For GaInSeS (P-6m2), we look for the strain along [1-100] under uniaxial stress at which the mean nearest-neighbour distance equals 2.510 Å within 0.001 Å. Each run uses PBE+D3 in GPAW. The setting must come from the list -3, -2, -1 and 0 %, as these are the only values at which a run is possible.

The first run, at 0 %, gives 2.517 Å. The value so far is too high. Since stretching a crystal usually moves its atoms apart, the next run moves to −2 %, which gives 2.503 Å. From a linear estimate through the last two points, the target lies at about −1.0 %. At −1 %, the closest available setting, the calculation gives 2.510 Å. That meets the target: at −1 % the value is 2.510 Å, after three runs.

The table below collects the runs just described and keeps the order in which they were carried out.

\begin{tabular}{lr}
\hline
strain (\%) & mean nearest-neighbour distance (Å) \\
\hline
0 & 2.517 \\
-2 & 2.503 \\
-1 & 2.510 \\
\hline
\end{tabular}